The in-plane stress of ZnHgPI (Pmm2) is to be brought to 1.3 GPa, within 0.2 GPa, by adjusting the biaxial strain in the (001) plane. All runs use PET-OMAD-S in UPET. Results can be obtained at -2, -1, +1 and +2 %. Intermediate or additional settings are not available.

At -1 %, the initial calculation yields -0.8 GPa.

At this stage the result is too low. It is known that more stretching needs more tensile stress. The search therefore moves to +2 %, where the value is 1.4 GPa.

This lies within the tolerance, and the search ends here.